Calculations with PBE in VASP serve to establish the pressure at which CdS (wurtzite) attains a change in volume per atom of −4.2 %, within 0.3 %. The available runs are restricted to the settings 1, 2, 3 and 4 GPa.

The search starts at 4 GPa, where the result is −6.2 %. Because the initial run was made at the extreme setting and its value was too low, the search could continue in one direction only. At 2 GPa the value is −3.4 %. The last two results, joined by a straight line, reach the target at roughly 2.6 GPa. At 3 GPa, the nearest available setting, the result is −4.8 %. The results for 2 GPa and 3 GPa enclose the target of −4.2 %, but both miss it by more than the tolerance, and no other setting lies between them. The best available result is −4.8 %, for 3 GPa. A linear estimate puts the target at about 2.6 GPa.